Runs with PBEsol in VASP 6.6.1 are used to find the strain along [0001] under uniaxial stress at which SiSn3 (P3m1) reaches a mean nearest-neighbour distance of 2.650 Å. A deviation of up to 0.001 Å is accepted. Calculations are available only at -2.25, -1.5, -0.75 and 0 %.

The search starts at -0.75 %. The result is 2.655 Å. A result that is too high calls for a change of setting. The change is chosen because stretching a crystal usually moves its atoms apart. -1.5 % is taken next. It yields 2.650 Å. The tolerance is met. The search took two runs in total.